**Matching a wanted electron affinity across sheets that contain oxygen**

Which of 12 sheets that contain oxygen has an electron affinity of 4.6 eV, within 0.2 eV? The electron affinity is calculated with HSE06@PBE in GPAW 26.7.0, one candidate at a time. The crystal structures had been relaxed with PBE+D3(BJ) before these calculations.

The band gap of every candidate is already known from earlier calculations. The table lists these values.

| candidate | form | band gap (eV) |
|---|---|---|
| SI2O6 | single layer | 3.35 |
| SnO | single layer | 3.35 |
| MgZnH4O4 | 2 layers | 4.44 |
| AlClO | 2 layers | 7.33 |
| AsPO4 | 2 layers | 5.93 |
| Bi2BrClO2 | 2 layers | 3.34 |
| In2Cd2O5 | 2 layers | 1.79 |
| Mg4H2O5 | 2 layers | 4.17 |
| HgSO4 | single layer | 4.15 |
| LaYI2O2 | single layer | 4.78 |
| ZnSn2O3 | 2 layers | 1.84 |
| TeO2 | 2 layers | 3.40 |

Earlier results hold a useful trend for sheets that contain oxygen. Their electron affinities mostly fall as their band gaps rise, so a larger band gap points to a smaller electron affinity, and this guides the choice. The calculation for AsPO4, the first candidate, gives 4.1 eV. The value falls short of the target. A crystal with a smaller band gap is next, LaYI2O2 with 4.78 eV, and it gives 2.2 eV. The result for LaYI2O2 moved away from the target, against the rule of thumb. So the band gap is not all that counts, and the search goes on. As the result is too low, the search moves to a smaller band gap, choosing Bi2BrClO2 (3.34 eV). This gives 4.6 eV. This is the crystal sought. It was found after three runs.